**A search of crystals that contain rhodium for a chosen elastic constant C11**

Calculations with PET-OMat-S in UPET are used, one candidate at a time, to find which of 10 crystals that contain rhodium reaches an elastic constant C11 of 208.6 GPa, allowing 4.0 GPa.

For each candidate the volume per atom is already known from earlier calculations, and these values are collected in the following table.

| candidate | volume per atom (Å³) |
|---|---|
| Al6CoRh (P-6m2) | 14.9 |
| LaGa3Rh (I4mm) | 20.2 |
| CoRhBiAs (P3m1) | 17.8 |
| Ti3NiRh2 (P-3m1) | 14.6 |
| MnRh (CsCl type) | 13.9 |
| Mg2MnNi4RhC2 (I4/mmm) | 11.5 |
| Ti5Al10Rh (P4mm) | 15.7 |
| CoRhRu (I4mm) | 12.9 |
| Al3AgPtRh (P4mm) | 15.0 |
| Al4CoRh (R-3m) | 16.0 |

The choice is guided by earlier results for crystals that contain rhodium, in which the elastic constant C11 mostly falls as the volume per atom rises.

Starting with LaGa3Rh, the calculation gives 110.3 GPa. That is too low, so a crystal with a smaller volume per atom is chosen next: CoRhBiAs, whose volume per atom is 17.8 Å³. It gives 150.6 GPa. A straight line through the last two results puts the target at a volume per atom of about 14.3 Å³. Of the candidates left, Ti3NiRh2 comes nearest, at 14.6 Å³, and gives 215.0 GPa. The last two results, taken on a straight line, point to a volume per atom of about 14.9 Å³, so Al6CoRh is chosen, whose volume per atom of 14.9 Å³ is closest among those left. It gives 209.5 GPa. This meets the target of 208.6 GPa within the tolerance, so this crystal is the match, after four runs.